We have 13 single layers. We want one whose effective hole mass is 0.459 mₑ, give or take 0.060 mₑ. The effective hole mass comes from PBE+D3(BJ) calculations in GPAW, one crystal after another.

The table lists the band gap for each candidate. These values come from earlier calculations.

<table>
<tr><th>candidate</th><th>band gap (eV)</th></tr>
<tr><td>YInSe2S</td><td>1.60</td></tr>
<tr><td>YCl3</td><td>4.98</td></tr>
<tr><td>CuI</td><td>2.05</td></tr>
<tr><td>AgSbP2Se6</td><td>1.31</td></tr>
<tr><td>Hf2SeS3</td><td>0.83</td></tr>
<tr><td>HfSn2S6</td><td>1.03</td></tr>
<tr><td>MnS2</td><td>0.74</td></tr>
<tr><td>ZrGeTe4</td><td>0.62</td></tr>
<tr><td>Hf2SnS6</td><td>1.08</td></tr>
<tr><td>Mo2SeS3</td><td>1.69</td></tr>
<tr><td>WMo2Se3S3</td><td>1.65</td></tr>
<tr><td>ZrHf3Se7S</td><td>0.49</td></tr>
<tr><td>NaLiNb2Br12</td><td>1.48</td></tr>
</table>

Among single layers, earlier results link band gap and effective hole mass: those with a larger band gap mostly have a larger effective hole mass. This helps us pick.

The search begins with Mo2SeS3, which gives 0.621 mₑ.

This is too high. So the next crystal should have a smaller band gap. We take AgSbP2Se6, with band gap 1.31 eV. It gives 0.899 mₑ.

For AgSbP2Se6, the value moved the wrong way. The band gap alone does not decide the result. We continue. Since the result is too high, we choose a crystal with a smaller band gap. This is ZrHf3Se7S, at 0.49 eV. Its result is 0.181 mₑ.

From a straight line through the two most recent points, a band gap of about 0.81 eV is expected to meet the target. Among those left, Hf2SeS3 (0.83 eV) is nearest, and its result is 0.219 mₑ.

Too low. We move to a larger band gap and pick Hf2SnS6, whose band gap is 1.08 eV. This gives 0.413 mₑ.

The result is within the tolerance of the target. We have found the crystal.